**Screening crystals that contain barium for a target bulk modulus**

This memo tracks a search over 12 crystals that contain barium. Target bulk modulus: 173 GPa, within 6 GPa. Runs use PBEsol in CP2K 2026.2, one crystal at a time.

The candidates and their formation energy, as found in earlier calculations, are as follows.

```
candidate         structure  formation energy (eV/atom)
BaSn2PbO6             Fm-3m                     -1.7330
Ba2TiRuO6             Fm-3m                     -2.5533
BaGeO3     cubic perovskite                     -2.1582
BaPd2GeP               P4mm                     -0.6685
BaZrO3     cubic perovskite                     -3.3948
Ba2ZrNbO6             Fm-3m                     -3.1580
BaTaAsO2             P4/mmm                     -1.8861
BaTaNO2              P4/mmm                     -2.5152
Ba2TaSnO6            P4/mmm                     -2.6384
BaMoO3     cubic perovskite                     -2.5038
BaSr3Sb2O              I4mm                     -1.6075
BaSrCa8                P4/m                      0.0134
```

For crystals that contain barium, earlier results show a trend: those with a higher formation energy mostly have a lower bulk modulus. The search uses this.

Run 1 is BaSr3Sb2O. The bulk modulus comes out at 38 GPa. The value falls short. A crystal with a lower formation energy should help. Ba2ZrNbO6, at -3.1580 eV/atom, gives 171 GPa. This crystal fits the target 173 GPa. The search ends here, after two runs.